Among 11 films that contain sodium, a crystal with an ionisation energy of 4.680 eV, within 0.100 eV, is sought. Calculations with SCAN in VASP are carried out for one candidate after another. Relaxation of the crystal structures had been carried out with PBEsol in advance. The following table lists the candidates together with their band gap, taken from earlier calculations.

```
candidate        crystal structure                    film  band gap (eV)
NaF(001)                 rock salt                  11.6 Å           6.58
NaCl(001)                rock salt                   8.4 Å           5.89
Na2HCl(11-20)                    –  7 Å, Cl at the surface           3.91
RbNaLi2O2(100)              Pmn2_1                   5.2 Å           1.69
Na2SO4(001)                   Fddd                  15.4 Å           5.57
NaBS2(110)                  P2_1/c                   8.5 Å           2.39
Na2Zn2S3(010)               P2_1/c                   3.5 Å           3.09
Na2ZnGeO4(110)              C222_1                  10.9 Å           3.18
Na4H2ICl(11-20)                  –   7 Å, I at the surface           3.88
NaSbTeSe(11-20)                R3m                   6.3 Å           0.71
NaLiSb2Se4(010)                 Cm                   8.6 Å           0.44
```

Among films that contain sodium, a larger band gap has mostly been found together with a higher ionisation energy in earlier results, and the selection was guided accordingly.

1. The search begins with NaF(001), which gives 7.230 eV.
2. The last value lies above the target. Moving to a smaller band gap, NaBS2(110) (2.39 eV) is calculated, and 5.319 eV is obtained.
3. The straight line through the two latest results indicates a band gap of about 0.99 eV. Among those left, NaSbTeSe(11-20), at 0.71 eV, is nearest. It yields 4.711 eV.

The target of 4.680 eV is matched within the tolerance by this crystal, and the search was closed after three runs.